# Finding a crystal with a chosen minimum direct gap among films with (100) faces

The search looks among 11 films with (100) faces for one with a minimum direct gap of 1.334 eV, to within 0.040 eV. Candidates are calculated one after the other with r2SCAN in VASP 6.6.1.

The candidates and their mean nearest-neighbour distance, as found in earlier calculations, are as follows.

| candidate | crystal structure | film | mean nearest-neighbour distance (Å) |
|---|---|---|---|
| RbKS3(100) | Cmc2_1 | 14.7 Å | 2.53 |
| SrCaTi2O6(100) | I-42m | 8.1 Å | 1.99 |
| Zn2AgBO4(100) | I-42m | 4.7 Å | 1.71 |
| Mg2SeS(100) | Pmmn | 9.4 Å | 2.54 |
| Ga2AsN(100) | Pmn2_1 | 7.1 Å | 2.04 |
| Zn2CdSeS2(100) | I-4m2 | 5.9 Å | 2.36 |
| ZnSn2O3(100) | C2/m | 8.9 Å | 2.04 |
| NaMgSb(100) | P4/nmm | 11.5 Å | 2.92 |
| HfGeO4(100) | Cmmm | 6.5 Å | 1.88 |
| Cd5TeSe2S2(100) | I-4m2 | 6.5 Å | 2.58 |
| Pb4Te3S(100) | C2/m | 14.5 Å | 2.96 |

The choice is guided by a trend seen in earlier results for films with (100) faces: those with a larger mean nearest-neighbour distance mostly show a smaller minimum direct gap.

First, Ga2AsN(100) is calculated. Its minimum direct gap is 1.697 eV. That is too high, so a crystal with a larger mean nearest-neighbour distance comes next: Zn2CdSeS2(100), whose mean nearest-neighbour distance is 2.36 Å. It gives 2.265 eV. The result for Zn2CdSeS2(100) moved away from the target, against the rule of thumb, so the mean nearest-neighbour distance is not all that counts. The search continues. Since the value is too high, the search turns to a larger mean nearest-neighbour distance, choosing Pb4Te3S(100) (2.96 Å). It gives 1.368 eV. With this result the target is met, and the search among the crystals is complete.